For ZrMo2 (cubic Laves), the strain along [110] under uniaxial stress giving a transverse strain of 0.332 % within 0.060 % is sought through PET-OMAD-S calculations in UPET. We considered exclusively the values -1.6, -0.8, +0.8 and +1.6 %.

The first run, at -1.6 %, gives 0.629 %. Physical reasoning sets the next step: a crystal that is stretched in one direction usually shrinks across it. As the value is too high, the search continues at +0.8 % and obtains -0.317 %. A straight line through the last two runs reaches the target near -0.85 %. The nearest available setting, -0.8 %, gives 0.310 %. This value is within the tolerance, and the search stops here after three runs.

The complete sequence of calculations is summarized in the following table, in order of execution.

| strain (%) | transverse strain (%) |
|---|---|
| -1.6 | 0.629 |
| 0.8 | -0.317 |
| -0.8 | 0.310 |